## Searching crystals of four elements for a wanted formation energy

We look for a formation energy of −1.720 eV/atom, within 0.060 eV/atom, among 9 crystals of four elements. The formation energy is calculated with PBE in GPAW, one candidate at a time. From earlier calculations, each candidate has a known mean nearest-neighbour distance. The table collects them.

```
candidate   structure  mean nearest-neighbour distance (Å)
ScPb2AsO6        Imm2                                 2.04
ScZn2CuS4       I-42m                                 2.36
TiAlCoCu         Pmmm                                 2.53
Sr2AgAuP2       P-6m2                                 2.80
Ir2RuWO8         Cmmm                                 1.96
HfIn2GeO7          Cm                                 1.91
NaSr2CBr         P4mm                                 2.74
AuGe2SbTe5       P3m1                                 2.94
AlIn2As2P          Cm                                 2.49
```

We can lean on earlier results for crystals of four elements. In those, crystals with a larger mean nearest-neighbour distance mostly had a higher formation energy. The choice follows this trend.

Our first calculation is for Sr2AgAuP2. It gives −0.853 eV/atom.

Too high. The next candidate should have a smaller mean nearest-neighbour distance. We choose ScZn2CuS4, whose mean nearest-neighbour distance is 2.36 Å, and get −0.982 eV/atom.

The result is too high. We move to a smaller mean nearest-neighbour distance and take HfIn2GeO7 (1.91 Å). It gives −2.032 eV/atom.

Using a straight line through the last two results, we aim for a mean nearest-neighbour distance near 2.04 Å. The best match left is ScPb2AsO6, at 2.04 Å. It gives −1.724 eV/atom.

That is close enough to −1.720 eV/atom. This crystal is the one we wanted.